### Search over thickness of a film with (110) faces for a target density of states near the Fermi level of Mo (bcc)

The question addressed is at which thickness of a film with (110) faces the density of states near the Fermi level of Mo (bcc) reaches 0.830 states/eV per atom, within 0.003 states/eV per atom. This is answered by PBEsol calculations in FLEUR. Relaxation of the crystal structures was carried out earlier with PBE. Runs are possible at 6.7, 8.9, 11.2 and 13.4 Å and at no other settings.

A first run was made at 13.4 Å, giving 0.823 states/eV per atom.

Since the first run, at an extreme setting, gave a value that was too low, the settings on one side only are left. The next run is made with 11.2 Å, giving 0.831 states/eV per atom.

The result lies within the tolerance of the target, and no further runs are made. In total, two runs were required.